### Target mean nearest-neighbour distance of InP (zinc blende) by varying the biaxial strain in the (001) plane

We searched for the biaxial strain in the (001) plane that brings the mean nearest-neighbour distance of InP (zinc blende) to 2.5809 Å within 0.0020 Å, using PBE in CP2K 2026.2. The possible settings are -2, -1, 0, +1 and +2 %, and no others.

At 0 %, the starting value is 2.5854 Å.

So far the result is too high, and stretching a crystal usually moves its atoms apart. The search therefore moves to -1 %, with 2.5773 Å.

Between the neighbouring settings -1 % and 0 % the result passes 2.5809 Å, but neither lies within tolerance. The best available is -1 %, giving 2.5773 Å. A linear estimate places the target at about -0.6 %.